The target was a uniaxial stress of −1.58 GPa for BaCaTi2O6 (P4/mmm), within 0.30 GPa, reached by varying the strain along [110] under uniaxial stress. The calculations used PBEsol in SIESTA. Runs were possible only at -1, -0.5, +0.5 and +1 %.

Run 1 was made at −1 % and gave −3.05 GPa. The last value came out too low. As more stretching needs more tensile stress, the appropriate side was clear, and −0.5 % produced −1.54 GPa.

The result fell inside the tolerance, so no further runs were made. The search took two runs. Interpolated between runs, the setting for exactly −1.58 GPa was about −0.513 %.